### Search over strain along [11-20] under uniaxial stress for a target minimum direct gap in WMo3S8 (P-6m2)

The strain along [11-20] under uniaxial stress is sought at which WMo3S8 (P-6m2) has a minimum direct gap of 1.641 eV (tolerance 0.007 eV). Runs are done with PBE+D3(BJ) in VASP 6.6.1. Calculations are restricted to the settings -1.5, -0.75, 0, +0.75 and +1.5 %.

Starting at 0 %, the result is 1.577 eV. Too low. With one point the trend is unknown, so +0.75 % is tried next, giving 1.541 eV. The last two runs, joined by a straight line, point to roughly -1.33 %. Run at -1.5 %: 1.645 eV. That meets the target of 1.641 eV within the set tolerance, so no further runs are needed.